At which biaxial strain in the (001) plane does the volume per atom of Ga2CdSe4 (I-4) reach 26.41 Å³, within 0.04 Å³? Calculations with r2SCAN in the unnamed code answer this. We can compute the crystal only at 0, +1.5, +3 and +4.5 %.

Starting at 0 %, we get 26.11 Å³. So far the result is too low, and physics points the way: stretching a crystal usually gives it more volume. The search therefore tries +1.5 % and obtains 26.42 Å³. This result lies close enough to the target of 26.41 Å³, and the search ends after two runs.